**BeS (zinc blende): adjusting share of Be replaced by Zn to reach a given maximum zone-centre vibration frequency**

Target: a maximum zone-centre vibration frequency of 486.8 cm⁻¹ for BeS (zinc blende), to within 20.0 cm⁻¹, by varying the share of Be replaced by Zn. Calculations were done with PBE in VASP. We can carry out calculations at 0, 25, 50, 75 and 100 %, and at no other settings.

The first run, at 25 %, gives 585.0 cm⁻¹.
Too high, but a single run gives no direction, so we added a run at 75 %. It gives 480.3 cm⁻¹.
That meets the tolerance, and the search finishes after two runs.
By interpolation, the value 486.8 cm⁻¹ itself lies at about 71.9 %.